Finding the biaxial strain in the (001) plane that gives WP2 (Cmc2_1) a chosen volume per atom

For WP2 (Cmc2_1), a volume per atom of 14.961 Å³ is targeted, with a tolerance of 0.040 Å³. The biaxial strain in the (001) plane is varied, and each setting is calculated with r2SCAN+SOC in the unnamed plane-wave code. Each calculation must use one of the settings -2, -1, 0, +1 and +2 %. Settings outside this list are not available.

A first calculation is made at 0 %. It yields 14.779 Å³. The value obtained so far was too low. It is known that stretching a crystal usually gives it more volume. The next run therefore used +2 %, on the side this points to. It gave 15.183 Å³. Following a straight line through the two latest results, the target should lie near +0.9 %. The run is made at +1 % and yields 14.979 Å³. The result meets the target of 14.961 Å³ within the tolerance. No further run is needed, and the search ends after three runs.